For GeO2 (rutile), I want to know at which pressure the mean nearest-neighbour distance equals 1.883 Å to within 0.001 Å. I run UPET with PET-OMat-S at a series of settings to find out. I have set up calculations at 0, 2.5, 5, 7.5 and 10 GPa only. Settings between these values are not possible.

At 0 GPa I get 1.899 Å. The value so far was too high. Since pressure usually brings the atoms closer together, I moved to 2.5 GPa, on the side this points to, and obtained 1.895 Å.

Drawing a straight line through the last two results, I estimate the target at roughly 10.0 GPa. I ran the closest available setting, 10 GPa, and got 1.883 Å. With that, the target of 1.883 Å is met within the tolerance, after three runs in total.